Finding a crystal with a given elastic constant C12 among crystals that contain carbon

We now ask which of 9 crystals that contain carbon has an elastic constant C12 of 147 GPa, within 9 GPa, calculating the elastic constant C12 for one candidate at a time with SevenNet-0 in SevenNet. The table below gives the volume per atom of every candidate, taken from earlier calculations.

| candidate | volume per atom (Å³) |
|---|---|
| ZrWC (P3m1) | 14.60 |
| Ti2Cr2SiC3 (P3m1) | 10.61 |
| Si6GeCO16 (P-4) | 14.04 |
| Zr2CN (P4/mmm) | 12.75 |
| Ta2NbC3 (I4/mmm) | 11.32 |
| ScGaCuC2 (P-4m2) | 13.37 |
| TaVC (P3m1) | 12.85 |
| GePb4C3 (P-43m) | 22.55 |
| Ta2VCN2 (P3m1) | 10.65 |

Within crystals that contain carbon, earlier results show that a lower elastic constant C12 is mostly found together with a larger volume per atom, and we let this guide the choice.

The search opens with Ti2Cr2SiC3, whose calculated elastic constant C12 is 380 GPa. This is too high, so a crystal with a larger volume per atom is chosen next: ZrWC, with a volume per atom of 14.60 Å³. It gives 177 GPa. Since the result is too high, GePb4C3 comes next. Its volume per atom of 22.55 Å³ is larger. The calculation gives 61 GPa. At this point the search can go no further. The rule we have followed, together with what the calculations have shown, puts the volume per atom of the wanted crystal somewhere between 14.60 Å³ and 22.55 Å³, yet none of the remaining candidates lies there. Of everything computed in the three runs, the value for ZrWC came closest, at 177 GPa.